# Screening of crystals of space group I-4m2 that contain carbon by density

The task is to identify which of 10 crystals of space group I-4m2 that contain carbon reaches a density of 2.566 g/cm³ within 0.100 g/cm³. Calculations with PBE in GPAW 26.7.0 treat one candidate at a time. Each candidate's mean atomic mass is known in advance and appears in the following table.

| candidate | mean atomic mass (u) |
|---|---|
| Si2PbC3 | 50 |
| TiMoC | 52 |
| Si2SnC3 | 35 |
| Si5C | 25 |
| ZrZnAgC2 | 58 |
| Si3GeC2 | 30 |
| VMoC | 53 |
| Ge5C | 63 |
| Si2GeC3 | 27 |
| Si3Ge2C | 40 |

The choice of candidates is guided by earlier results for crystals of space group I-4m2 that contain carbon, in which a higher mean atomic mass mostly coincides with a higher density.

First, VMoC is calculated, giving a density of 7.336 g/cm³. Because the result is too high, Si5C is calculated next. Its mean atomic mass of 25 u is lower, and it yields 2.518 g/cm³. This is the crystal that was looked for, and the search ends.